The task is to find, among 10 crystals that contain rhodium, a crystal with a transverse speed of sound of 1.26 km/s, within 0.04 km/s. Candidates are calculated one after another with SevenNet-0 in SevenNet 0.13.0.

For each candidate, the volume per atom has already been calculated. These values are collected in the following table.

| candidate | volume per atom (Å³) |
|---|---|
| Al3CoNiRh (P3m1) | 12.5 |
| Ni2PtRh2Ru (C2/m) | 13.3 |
| NaLuRhSb (F-43m) | 19.6 |
| Al2CoRh (Heusler) | 12.7 |
| Co3Rh (Cmc2_1) | 11.7 |
| TaCo2Rh (P4/mmm) | 13.1 |
| Al5Co2Rh3 (C2/m) | 12.9 |
| TiRhAs (half-Heusler) | 17.3 |
| TaCo3Rh3W (P-4m2) | 13.5 |
| CoRh2 (fluorite) | 14.9 |

The choice is guided by earlier results for crystals that contain rhodium, which show that those with a larger volume per atom mostly have a lower transverse speed of sound. Starting with TaCo2Rh, the transverse speed of sound is found to be 2.06 km/s. Too high. We move to a larger volume per atom and take TiRhAs, whose volume per atom is 17.3 Å³. The result is 1.90 km/s. Since the value lies above the target, NaLuRhSb follows, with its larger volume per atom of 19.6 Å³. It yields 1.28 km/s. Since this is within the tolerance, this crystal is the one that was looked for.